At which biaxial strain in the (0001) plane does ScInN2 (P3m1) have a mean nearest-neighbour distance of 2.119 Å, within 0.001 Å? Calculations with PBE in CP2K provide the answer. We cannot choose the setting freely, because runs are possible only at -3, -2, -1 and 0 %.

At 0 %, the starting point, the result is 2.130 Å.

As stretching a crystal usually moves its atoms apart, and the present value is too high, the search moves towards -2 %. With this setting we obtain 2.119 Å. With this value inside the tolerance, the search is complete after two runs.